### Target effective hole mass among crystals that contain yttrium

The search covers 11 crystals that contain yttrium and looks for an effective hole mass of 1.2 mₑ within 0.1 mₑ. Each candidate is calculated in turn with r2SCAN in VASP. Structure relaxation was done separately, with PBE.

Earlier calculations give the minimum direct gap of each candidate:

| candidate | structure | minimum direct gap (eV) |
|---|---|---|
| YGaBN3 | P3m1 | 1.537 |
| LuYO3 | R-3c | 4.331 |
| YAl2InN4 | P3m1 | 1.820 |
| YTaO4 | I4_1md | 3.993 |
| Y2ScInN4 | R-3m | 1.916 |
| YAl4BN6 | P3m1 | 3.097 |
| Y3Si6N11 | P4bm | 3.504 |
| Y3Sc2Al2N7 | R3m | 1.347 |
| YSc2N3 | Immm | 0.966 |
| YAlO3 | cubic perovskite | 4.001 |
| YInN2 | P4/nmm | 1.248 |

In earlier results on crystals that contain yttrium, minimum direct gaps and effective hole masses mostly rise together, a larger minimum direct gap going with a larger effective hole mass. The search relies on this.

1. First, YAl4BN6 is calculated. Its effective hole mass is 0.9 mₑ.
2. Too low. A candidate with a larger minimum direct gap is next, YTaO4 (3.993 eV), which gives 2.1 mₑ.
3. The linear estimate from the last two results is a minimum direct gap of about 3.321 eV. The closest candidate left is Y3Si6N11, at 3.504 eV, which gives 1.6 mₑ.

The search ended without a match. Based on the results so far and the search rule, the wanted crystal should have a minimum direct gap between 3.097 eV and 3.504 eV, but no untried candidate falls in that range. The closest result was that of YAl4BN6, at 0.9 mₑ.